The share of La replaced by Lu at which the lattice parameter a of LaAlO3 (cubic perovskite) reaches 3.7444 Å, within 0.0080 Å, is determined from MACE-MPA-0 calculations performed with MACE 0.3.16. The search was confined to the discrete settings 0, 25, 50, 75 and 100 %.

The search is started at 75 %, where 3.6981 Å is obtained. A value below the target is obtained, so a second point is required to establish the trend. At 25 %, 3.7791 Å results. From a straight line through the two most recent results, the target is expected at about 46 %. At 50 %, the nearest available setting, 3.7397 Å is obtained. The search is concluded at 50 %, where 3.7397 Å meets the target. Three runs were performed in total.